The search covers 10 crystals with the Heusler structure that contain tin, with a density of states near the Fermi level of 1.191 states/eV per atom, within 0.040 states/eV per atom, as the aim. One candidate at a time is calculated with PBEsol in VASP.

Earlier calculations give the volume per atom of each candidate, as listed in the table below.

```
candidate,volume per atom (Å³)
CdAg2Sn,19.724
Ni2RuSn,13.312
Li2AgSn,16.455
YAg2Sn,20.603
Cu2AgSn,15.321
ZrCo2Sn,14.911
VCo2Sn,13.068
Ni2PdSn,13.563
NiRh2Sn,14.248
ZrRu2Sn,16.363
```

The choice is guided by earlier results for crystals with the Heusler structure that contain tin, in which the density of states near the Fermi level is mostly lower where the volume per atom is larger. The search starts with ZrCo2Sn, which gives 0.327 states/eV per atom. This result is too low, so a crystal with a smaller volume per atom is taken next: VCo2Sn, with a volume per atom of 13.068 Å³. It gives 1.192 states/eV per atom. This crystal is therefore the one sought, found after two runs.